We want the pressure at which the mean nearest-neighbour distance of Fe5Co2Ni2Pd (P4/mmm) comes to 2.4535 Å, give or take 0.0010 Å. Calculations with PBE in VASP 6.6.1 should tell us. Keep in mind that the calculations can only be done at 0, 2, 4 and 6 GPa.

Starting point: 0 GPa, which gives 2.4792 Å. So far the result is too high. We know that pressure usually brings the atoms closer together, so that points to 4 GPa as the next setting. It gives 2.4622 Å.

A straight line through the last two runs reaches the target at about 6.0 GPa. The nearest available setting is 6 GPa, which gives 2.4542 Å. That result is within the tolerance, which wraps up the search after three runs.

For reference, here are all the runs described above, in the order they were made:

| pressure (GPa) | mean nearest-neighbour distance (Å) |
|---|---|
| 0 | 2.4792 |
| 4 | 2.4622 |
| 6 | 2.4542 |